The aim here is to find the strain along [010] under uniaxial stress that gives TiSi2 (Fddd) a density of 4.20 g/cm³ within 0.01 g/cm³. All calculations were done with PET-MAD-S 1.6 in UPET 0.3.1. Only -2.4, -1.2, 0, +1.2 and +2.4 % can be used as settings.

Starting at +1.2 %, I obtain 4.11 g/cm³.

At this point the result was too low. It is known that stretching a crystal usually lowers its density, so the next run used -1.2 % and gave 4.20 g/cm³.

This falls within the tolerance, which ends the search after two runs.